Search over pressure for Se2C (rutile): the minimum direct gap should come to 2.23 eV within 0.05 eV. Calculations: HSEsol, VASP. The calculations used structures previously relaxed with r2SCAN+rVV10. Calculations can be done at 0, 1.5, 3, 4.5 and 6 GPa only.

Starting at 0 GPa, the result is 2.93 eV.

First run at an extreme setting: the value is too high. All remaining settings lie on one side of it. Next is 1.5 GPa, with a result of 2.48 eV.

From a linear estimate, the target lies at about 2.3 GPa. Running the nearest setting, 3 GPa: 2.26 eV.

That lies close enough to the target of 2.23 eV, and the search stops here after three runs.